**Which of the crystals that contain niobium has the formation energy I am after**

Question for this entry: which of the 11 crystals that contain niobium reaches a formation energy of -0.755 eV/atom (within 0.080 eV/atom)? Each candidate gets its own PBEsol calculation in VASP 6.6.1.

Earlier calculations give the following mean nearest-neighbour distances for the candidates:

\begin{tabular}{lr}
\hline
candidate & mean nearest-neighbour distance (Å) \\
\hline
Ti2Nb3Ge3 (P6\_3/mcm) & 2.615 \\
HfTiNb2Si4 (Pm) & 2.501 \\
NbSe2 (I4\_1/amd) & 2.538 \\
NbVCr2O8 (Pmmm) & 1.927 \\
TiTa2NbN4 (P2/m) & 2.155 \\
TiNbSe4 (R-3m) & 2.582 \\
Li2TaNbSe6 (R-3) & 2.555 \\
ZrHfNb4 (F-43m) & 2.894 \\
NbW4MoSi8Ge4 (Amm2) & 2.621 \\
Nb5CN4 (P-6m2) & 2.209 \\
Sc2TaNbO8 (C2) & 1.937 \\
\hline
\end{tabular}

Earlier results for crystals that contain niobium show that those with a larger mean nearest-neighbour distance mostly have a higher formation energy. I use this to choose the next candidate.

1. For Ti2Nb3Ge3, the first candidate, the result is -0.611 eV/atom.
2. To bring the value down I chose Li2TaNbSe6, whose mean nearest-neighbour distance of 2.555 Å is smaller. Its result is -0.756 eV/atom.

That matches -0.755 eV/atom within tolerance, so I have my crystal.